Matching a wanted volume per atom within a set of crystals of space group P4/m

Using the unnamed code with PBE, we calculate the volume per atom of 10 crystals of space group P4/m one at a time, until one reaches 12.5 Å³ within 0.1 Å³.

For every candidate the mean atomic mass is known in advance, as listed below.

```json
[
  {"candidate": "TaNbAg2O6", "mean atomic mass (u)": 58.56},
  {"candidate": "Ga3W2", "mean atomic mass (u)": 115.37},
  {"candidate": "Sr4ZrSn3O12", "mean atomic mass (u)": 49.49},
  {"candidate": "Na2TaNbO6", "mean atomic mass (u)": 41.58},
  {"candidate": "Li4GaNi5", "mean atomic mass (u)": 39.09},
  {"candidate": "Mg4GaNi5", "mean atomic mass (u)": 46.04},
  {"candidate": "Sr4Zr3SnO12", "mean atomic mass (u)": 46.74},
  {"candidate": "GaCd4Ni5", "mean atomic mass (u)": 81.28},
  {"candidate": "GaNi5Hg4", "mean atomic mass (u)": 116.55},
  {"candidate": "La4InSi4Sn", "mean atomic mass (u)": 90.15}
]
```

The choice is guided by what earlier results show for crystals of space group P4/m. Within this group, a higher mean atomic mass mostly comes with a larger volume per atom.

We begin with GaCd4Ni5, which gives 14.7 Å³. We are above the target, and a crystal with a lower mean atomic mass comes next: TaNbAg2O6, at 58.56 u. Its result is 12.5 Å³. With this, the target of 12.5 Å³ is met, and the search among the crystals ends.